Which of 8 crystals that contain germanium has a maximum zone-centre phonon frequency without LO shift of 388.8 cm⁻¹, within 20.0 cm⁻¹? Candidates are run in turn with PET-OMat-S in UPET.

Table of volumes per atom for all candidates, taken from earlier calculations:

```
candidate          volume per atom (Å³)
W2SiGeO8 (Cmm2)                    10.5
SiGe2Pb3 (P3m1)                    32.6
CuGeTeSe (P4/mmm)                  21.6
Mg2SiGeO6 (R3)                      9.6
Si4GeSn2C (Pm)                     21.4
VCuGe2O6 (R3)                      10.4
Ge2SnPb (P3m1)                     31.7
Co3NiSi2Ge2 (Pm)                   12.6
```

Guiding rule, from earlier results for crystals that contain germanium: the volume per atom and the maximum zone-centre phonon frequency without LO shift mostly move in opposite directions, so a larger volume per atom points to a lower maximum zone-centre phonon frequency without LO shift.

First candidate: SiGe2Pb3. Calculated maximum zone-centre phonon frequency without LO shift: 274.5 cm⁻¹. Too low. Moving to a smaller volume per atom, Ge2SnPb (31.7 Å³) is calculated and yields 209.9 cm⁻¹. Against the rule of thumb, the result for Ge2SnPb increased the distance to the target. Volume per atom does not account for everything, so further candidates are calculated. Since the result is below target, CuGeTeSe is chosen for its smaller volume per atom of 21.6 Å³. It gives 129.3 cm⁻¹. The result for CuGeTeSe moved away from the target, against the rule of thumb. Volume per atom is therefore not the only factor. The search continues. Since the result is below target, Co3NiSi2Ge2 is chosen for its smaller volume per atom of 12.6 Å³. It gives 392.5 cm⁻¹. The search ends here with this crystal. Total: four runs.